A transverse speed of sound of 3.36 km/s, within 0.20 km/s, is the target for a search among 12 crystals that contain silicon. The calculations use PET-MAD-S 1.6 in UPET 0.3.1, one candidate after another.

The table lists the known mean atomic mass of every candidate.

```
candidate  structure  mean atomic mass (u)
NbWSi2Ge2       C2/m                  79.7
Si3Ge3P8          C2                  39.3
TaVSi           P3m1                  86.7
HfSiC2           R3m                  57.6
Si4SnC5           Cm                  29.1
TiW2Si5Ge       I4mm                  69.8
Si7Pb9            Cm                 128.8
Na2CdSi        F-43m                  46.6
HfSi4C5           Cm                  35.1
MgSiO3           R-3                  20.1
Si5GeSn2        P3m1                  56.3
HfNbSi          P3m1                  99.8
```

Earlier results for crystals that contain silicon show that those with a higher mean atomic mass mostly have a lower transverse speed of sound. This guides the choice among the candidates.

The first candidate is HfSiC2, with a transverse speed of sound of 2.93 km/s. Since the value lies below the target, Si5GeSn2 is chosen next for its lower mean atomic mass of 56.3 u. It yields 2.98 km/s. The result is too low. A crystal with a lower mean atomic mass follows, Na2CdSi at 46.6 u, and gives 2.16 km/s. Against the rule of thumb, Na2CdSi moved the result away from the target. The mean atomic mass alone does not decide the outcome. To raise the result, a crystal with a lower mean atomic mass is taken: MgSiO3 (20.1 u). Its result is 5.92 km/s. Drawing a straight line through the last two results gives a mean atomic mass of about 38.1 u. Si3Ge3P8, with 39.3 u, lies nearest and yields 3.31 km/s. Its result meets the target of 3.36 km/s within the tolerance, and the search among the crystals ends.